**Nb3Sb (Pm-3n): finding the pressure for a given density**

Task: determine the pressure for which the density of Nb3Sb (Pm-3n) equals 9.616 g/cm³ to within 0.020 g/cm³, using LDA calculations in SIESTA. Restrict the search to 0, 3, 6 and 9 GPa, since these are the only settings at which runs can be carried out.

At 0 GPa the result is 9.351 g/cm³. So far the result is too low, and pressure raises the density. This points to 6 GPa, where we obtain 9.621 g/cm³. That lies within the tolerance, and the search is complete after two runs.